Screening crystals of space group I4/m that contain oxygen by lattice parameter c

Goal: a lattice parameter c of 7.99 Å, to within 0.05 Å. The candidates are 11 crystals of space group I4/m that contain oxygen. LDA calculations in the unnamed code are run for one at a time.

Each candidate comes with a known mean atomic mass:

| candidate | mean atomic mass (u) |
|---|---|
| Sr2TaBiO6 | 66.12 |
| TaSn2BiO6 | 72.33 |
| Sr2CaRuO6 | 41.24 |
| Ca2TaBiO6 | 56.61 |
| Sr2HfTiO6 | 49.76 |
| Sr2HfSnO6 | 56.84 |
| Sr2ZrTiO6 | 41.03 |
| Ba2TaBiO6 | 76.06 |
| Ca2ZrTiO6 | 31.52 |
| In2CdSiO6 | 46.61 |
| ZnAl2SiO6 | 24.34 |

We can use a trend here. Earlier results for crystals of space group I4/m that contain oxygen show that the lattice parameter c is mostly larger where the mean atomic mass is higher. This points to the next candidate.

We start with TaSn2BiO6. The result is 8.47 Å.

The value is above the target. Next is Sr2HfSnO6, with a lower mean atomic mass of 56.84 u. It gives 8.16 Å.

Draw a straight line through the last two results. It reaches the target near a mean atomic mass of 48.35 u. The closest remaining candidate is Sr2HfTiO6 (49.76 u), which gives 7.99 Å.

This is within the tolerance. It is the crystal we were looking for.